At which strain along [11-20] under uniaxial stress does the transverse strain of In3SbAs2 (P3m1) come to -0.410 %, within 0.040 %? This is determined here with r2SCAN calculations carried out in VASP 6.6.1. It should be kept in mind that the runs are restricted to the settings -1.5, -0.75, +0.75 and +1.5 %.

The initial run is made at -0.75 % and gives 0.248 %. A crystal that is stretched in one direction usually shrinks across it, as is known from physics. With the current value too high, this fixes the side on which the next setting lies, and +0.75 % was therefore run. Its result was -0.216 %. The last two runs define a straight line that crosses the target at about +1.38 %. Of the available settings, +1.5 % is closest, and it yields -0.431 %. The value now agrees with the target of -0.410 % within the tolerance, and the search is complete after three runs.